Which of 14 crystals of four elements has a band gap of 0.99 eV, within 0.20 eV? We calculate the band gap one candidate at a time with HSE06@PBE in GPAW. Before the calculations, the structures were relaxed using r2SCAN. Each candidate's mean atomic mass is already available, as shown below.

| candidate | mean atomic mass (u) |
|---|---|
| Na6AsPO8 (P23) | 23.24 |
| BaZr2PbO6 (Pmm2) | 62.30 |
| CsKPtC2 (P2/m) | 78.22 |
| Mg2SiH2O5 (Imm2) | 15.87 |
| Cs2SiCl5F (I4mm) | 54.46 |
| ZrHfPb2O6 (Pmm2) | 78.01 |
| Zn2BeTeS2 (Imm2) | 55.25 |
| AlAgTeS (I2_12_12_1) | 73.63 |
| AlGaInSb3 (Cc) | 96.13 |
| MgZn3Cd2O6 (Cm) | 45.10 |
| MgGeAsP (P-4) | 50.71 |
| Mg5PbSe3S3 (Cm) | 55.15 |
| Hf2SiGeO8 (Imm2) | 48.81 |
| Rb2Au2ICl5 (P1) | 86.90 |

Among crystals of four elements, a higher mean atomic mass has mostly gone with a smaller band gap in earlier results. We use this to pick candidates.

BaZr2PbO6 comes first, and its band gap is 4.91 eV. The result is above the target. Next is AlGaInSb3, with a higher mean atomic mass of 96.13 u, giving 0.92 eV. With this result the crystal meets the target of 0.99 eV, and we stop after two runs.